The task is to find, among 10 crystals that contain aluminium, a crystal whose effective hole mass is 0.8 mₑ, allowing a deviation of 0.1 mₑ. We calculate the candidates one after another with PBEsol in GPAW 26.7.0.

The following table gives the band gap for every candidate. These values were obtained in earlier calculations.

| candidate | band gap (eV) |
|---|---|
| AlBiS3 (P2_1/m) | 1.35 |
| Al2InAsP2 (I-4m2) | 1.41 |
| Al3BAs2P2 (Pmm2) | 0.57 |
| Al4SbAs3 (P3m1) | 0.59 |
| ScAl3Cd2O8 (R-3m) | 2.43 |
| TaAlO4 (Cmmm) | 1.84 |
| SrZrAl2O6 (P4/mmm) | 1.73 |
| Al4As3P (Amm2) | 1.19 |
| Al3In2SbAs4 (R3m) | 0.35 |
| Al2InSb3 (Cm) | 0.65 |

To choose among the candidates, we can draw on earlier results for crystals that contain aluminium. In these, crystals with a larger band gap mostly have a larger effective hole mass.

Our starting candidate is Al4SbAs3, whose effective hole mass is found to be 0.3 mₑ.

The result lies below the target. We therefore turn to Al4As3P, which has a larger band gap of 1.19 eV, and obtain 0.3 mₑ.

Because this is too low, the next run is for TaAlO4, a crystal with a larger band gap (1.84 eV). It yields 1.6 mₑ.

A straight line through the last two results places the target at a band gap of about 1.44 eV. Of the remaining candidates, Al2InAsP2 comes nearest, with 1.41 eV, and it gives 0.2 mₑ.

Assuming a straight line through the two most recent points, the target should correspond to a band gap of about 1.59 eV. We therefore calculate SrZrAl2O6, whose band gap of 1.73 eV is closest, and obtain 0.8 mₑ.

This crystal therefore meets the target of 0.8 mₑ, and the search is complete. It took five runs.